Candidate by candidate, PBEsol calculations in VASP test 12 crystals of four elements for a formation energy within 0.1000 eV/atom of −2.9976 eV/atom. Earlier calculations already give the volume per atom of each candidate, listed below.

```
candidate           volume per atom (Å³)
MgSi2GeAs4 (I-4)                    23.1
LaCN2F (Cmcm)                       12.9
Cs2VPbCl6 (Fm-3m)                   29.1
Sr2ZrSnO6 (P4/m)                    13.6
BeCd2HgSe4 (Pmm2)                   25.1
HfSi5Ge3C3 (Pm)                     15.2
LaLuAl2O6 (P4/mmm)                  10.2
TaNbAl2O8 (Immm)                    10.3
SrCaCr2O5 (Pmmm)                    11.8
Ti2TaAl3Co6 (Pmm2)                  12.4
In4AsP2N (P-42m)                    23.2
Mg5CdTe5Se (Cm)                     32.3
```

Earlier results for crystals of four elements show that those with a larger volume per atom mostly have a higher formation energy as well. This trend guides the choice of candidates.

We begin with Cs2VPbCl6, which gives −1.5454 eV/atom. Too high. We turn to In4AsP2N, whose volume per atom is smaller at 23.2 Å³, and obtain −0.0467 eV/atom. In4AsP2N goes the wrong way, which shows that the volume per atom alone does not decide the outcome. We carry on. To bring the value down, we try LaLuAl2O6, with a volume per atom of 10.2 Å³, which is smaller. It returns −3.3297 eV/atom. The last two results, joined by a straight line, suggest a volume per atom of about 11.5 Å³. Among those left, SrCaCr2O5 (11.8 Å³) fits best. Its result is −2.3638 eV/atom. Drawing a straight line through the latest two points, we expect the target at a volume per atom of about 10.8 Å³. TaNbAl2O8, with 10.3 Å³, is the nearest choice and returns −2.9348 eV/atom. The result meets the target of −2.9976 eV/atom, so this crystal is the answer.